## Searching films that contain caesium for a wanted ionisation energy

The task is to find a crystal with an ionisation energy of 5.831 eV among 10 films that contain caesium. A result within 0.070 eV counts. We run LDA in GPAW, one candidate at a time.

We already know the mean nearest-neighbour distance of every candidate from earlier calculations. Here they are.

```
candidate,crystal structure,film,mean nearest-neighbour distance (Å)
CsAgGeCl6(111),–,"11 Å, Ag at the surface",2.43
Cs2ZrF6(10-10),P-3m1,10.7 Å,2.19
Cs2SnCl6(111),Fm-3m,5.8 Å,2.66
Cs2GeCl6(111),Fm-3m,5.7 Å,2.55
CsPbBr3(100),I4/mcm,15.9 Å,2.99
CsCuGeCl6(111),–,"11 Å, Cu at the surface",2.31
CsLiGeCl6(111),–,"11 Å, Li at the surface",2.43
CsICl2(11-20),R-3m,9.0 Å,2.76
Cs2TeCl6(111),Fm-3m,11.6 Å,2.74
CsCl(110),CsCl type,14.0 Å,3.41
```

Among films that contain caesium, a larger mean nearest-neighbour distance mostly goes with a lower ionisation energy. This guides our choice.

1. The first candidate is Cs2TeCl6(111). Its ionisation energy comes out at 6.114 eV.
2. Too high, so the next pick has a larger mean nearest-neighbour distance. That is CsPbBr3(100), at 2.99 Å, and it comes out at 5.853 eV.

We have found the crystal we were looking for. The search is over.